We want the pressure at which In3BP4 (P-43m) has a density of 4.706 g/cm³, to within 0.005 g/cm³. To find it we run PET-MAD-S 1.6 in UPET 0.3.1 at several settings. Calculations can be done at 0, 0.5, 1, 1.5 and 2 GPa, and at no other setting.

A first calculation at 0 GPa yields 4.650 g/cm³. Our last value was too low, and since pressure raises the density, we know where to look next. The run at 0.5 GPa gives 4.678 g/cm³. A linear estimate from the last two runs points to about 1.00 GPa. We run at the closest available setting, 1 GPa, and get 4.706 g/cm³. The result lies within the tolerance, and we stop the search at this point.

To keep the record complete, every run described above appears in the table below, earliest first.

| pressure (GPa) | density (g/cm³) |
|---|---|
| 0 | 4.650 |
| 0.5 | 4.678 |
| 1 | 4.706 |